Our aim was to find a candidate among 10 crystals that contain copper with a bulk modulus within 5 GPa of 85 GPa. The calculations were done one crystal at a time in the unnamed code with PBEsol.

We start from the volumes per atom of the candidates, which were calculated before:

```
candidate	structure	volume per atom (Å³)
ZnCu2SiSeS3	Cm	18.3
La2CuPd	P4/mmm	23.3
InCuAu2Sn2	Immm	19.8
InCu4Au	F-43m	13.8
BaNiCu2	R3m	19.9
Cu2GeSnO6	R3	10.3
CuSeCN	P6_3mc	19.1
ScZnCu	Cmcm	15.7
CuIrW2	Pmm2	14.2
TiTaCu2	P4/mmm	14.2
```

Among crystals that contain copper, earlier results show that a lower bulk modulus is mostly found where the volume per atom is larger. This guided our choice.

We started with CuIrW2, which gives 308 GPa. The result is too high. BaNiCu2, with a volume per atom of 19.9 Å³, is a candidate with a larger volume per atom, and it gives 65 GPa. Drawing a straight line through the two latest results, we expect the target near a volume per atom of 19.4 Å³. The closest remaining candidate is CuSeCN at 19.1 Å³, which gives 48 GPa. Against our rule of thumb, CuSeCN ends up further from the target. This shows that the volume per atom is not the only thing that counts, so we continued the search. To raise the result, a candidate with a smaller volume per atom was selected, namely ZnCu2SiSeS3 (18.3 Å³). It gave 87 GPa. This matches 85 GPa within the tolerance, so the search is over.